The target is a lattice parameter c of 6.276 Å for YAl2InN4 (Pmmm), with a tolerance of 0.004 Å. The setting varied is the pressure. Each run uses PET-OMat-S in UPET 0.3.1. Calculations are available only at 0, 2.5, 5 and 7.5 GPa.

A first calculation at 0 GPa yields 6.330 Å.

A result that is too high calls for a change of setting. The change is chosen because pressure usually shortens the lattice parameters. 5 GPa is taken next. It yields 6.276 Å.

The target of 6.276 Å is reached within the tolerance. The search ends after two runs.